Calculations with PBEsol in FLEUR MaX-R8.1 are used to determine the number of layers at which the minimum direct gap of SnS2 (CdI2 type) equals 1.60 eV, within 0.01 eV. Structural relaxation preceded these calculations and was carried out with PBE+D3(BJ). Runs can be performed at 1, 2, 3 and 4 layers, and at no other setting.

At 1 layer, the first run yields 1.76 eV. The first run used the extreme setting at one end of the available range, and its value was already too high. Only settings on one side of it could therefore bring the value down, and the next run used 3 layers, which gave 1.64 eV.

Not far enough yet, though in the right direction. At 4 layers, further along, the result is 1.60 eV. This lies within the tolerance of the target value, and the search ends here.